We seek the strain along a shortest lattice vector under uniaxial stress at which WS2 (single layer) attains a band gap of 1.61 eV, within 0.03 eV, using PBE calculations in GPAW. Calculations are, however, available only at 0, +1.5, +3 and +4.5 %, so the answer must be drawn from these settings alone.

A first calculation at 0 % produces 1.82 eV.

At the extreme setting tried first, the value came out too high. This leaves only the settings on one side of it, and of these +1.5 % is the next to be tried, yielding 1.71 eV.

A linear estimate from the last two points places the target near +2.9 %, so the next run is at +3 %, the closest setting available. It gives 1.56 eV.

The search ends without success. Settings +1.5 % and +3 % are adjacent and bracket the target of 1.61 eV, yet both results fall outside the tolerance. Of these, +3 % comes closest, giving 1.56 eV, and a straight line between the two results would meet the target at roughly +2.5 %.